Goal: a mean nearest-neighbour distance of 3.589 Å for K3Sb (P6_3/mmc), within 0.002 Å, by adjusting the thickness of a film with (0001) faces. All runs use PET-OMat-S in UPET. In this workflow I am limited to the settings 5.3, 10.7, 16 and 21.4 Å.

I start at 5.3 Å, which gives 3.617 Å.

Because the first run, at the end of the range, gave a value that was too high, I could only move in one direction. I chose 10.7 Å and obtained 3.590 Å.

The search is complete after two runs, as the result falls within the tolerance.